This entry searches for the biaxial strain in the (11-20) plane at which the density of BP (wurtzite) is 2.93 g/cm³, allowing 0.01 g/cm³. PBEsol calculations in Quantum ESPRESSO supply the values. The calculations can be set up at 0, +0.75, +1.5 and +2.25 %, and at no other settings.

The first run, at 0 %, gives 3.01 g/cm³. The value so far is too high. Since stretching a crystal usually lowers its density, the next run moves to +1.5 %, which gives 2.93 g/cm³. This lies within the tolerance of the target, so the search ends here.